Search among 8 crystals of four elements for one with a band gap of 1.34 eV, with a tolerance of 0.05 eV. The band gap of each candidate is calculated in turn, with r2SCAN in GPAW 26.7.0.

Earlier calculations already give the formation energy of every candidate, listed below.

```
candidate    structure  formation energy (eV/atom)
CdCu2SiSe4        Ama2                      -0.347
Ag3Bi2SbSe6      P-3m1                      -0.278
YSc4In3N8           Pm                      -1.276
RbK2BiCl6        Fm-3m                      -1.729
NbWCN             Pmma                      -0.525
ScAl2B5P8           Cm                      -0.266
ZnCd2HgTe4          Pm                      -0.463
CuAgAu4Sn6        P3m1                      -0.083
```

Earlier results for crystals of four elements show that those with a higher formation energy mostly have a smaller band gap. This guides the choice among the candidates. A first calculation on ScAl2B5P8 returns 0.62 eV. Below target, so the next pick is NbWCN, whose formation energy, -0.525 eV/atom, is lower. Result: 0.00 eV. NbWCN moves the value away from the target, contrary to the rule of thumb. The formation energy alone does not decide the outcome, so the search continues. With the value too low, YSc4In3N8 comes next for its lower formation energy of -1.276 eV/atom, and it gives 1.37 eV. This is the crystal we were looking for, so the search stops here.